## Finding the strain along [100] under uniaxial stress that gives SrTiO3 (I4/mcm) a chosen band gap

We want the band gap of SrTiO3 (I4/mcm) to come to 3.382 eV, within 0.003 eV, and ask which strain along [100] under uniaxial stress achieves this. The answer comes from HSE06 calculations in VASP. The atomic positions and cell shapes come from an earlier relaxation with r2SCAN. We can carry out runs at -1, 0, +1 and +2 % and at no other settings.

The search opens with a run at 0 %, which gives 3.374 eV.

This is too low, and a single run does not tell us which way to go. A second run at +1 % gives 3.312 eV.

The last step went the wrong way, so we turn to -1 %, on the other side. This gives 3.381 eV.

This is within the tolerance, and the search ends here after three runs.